This section determines the biaxial strain in the (0001) plane for which InN (wurtzite) has a mean nearest-neighbour distance of 2.1992 Å, with a tolerance of 0.0008 Å. The calculations were done with UPET 0.3.1 at the PET-OMat-S level. Only the settings 0, +0.75, +1.5 and +2.25 % can be run.

The search starts at 0 %, with a result of 2.1845 Å.

The last value is too low. Because stretching a crystal usually moves its atoms apart, the search moves to +0.75 %. The result there is 2.1928 Å.

A straight line through the last two runs reaches the target at about +1.33 %. The nearest available setting is +1.5 %, which gives 2.1990 Å.

The deviation from the target is within the tolerance, which ends the search.